For V3Mn3Ga2N2 (P-4m2), the biaxial strain in the (110) plane was sought at which the maximum atomic spin moment equalled 1.811 μB to within 0.005 μB. The maximum atomic spin moment was calculated with PBE using the unnamed code. The calculations were restricted to -1.5, -1, -0.5 and 0 %, and no other settings were available.

A first calculation was carried out at -0.5 % and gave 1.840 μB. The result exceeded the target. With only one run, the direction of change was not yet known, so a further run was made at -1 %, which gave 1.809 μB. This value satisfied the tolerance set for the target, and the search finished after two runs in total. Exactly 1.811 μB would be reached, by interpolation between the runs, at about -0.968 %.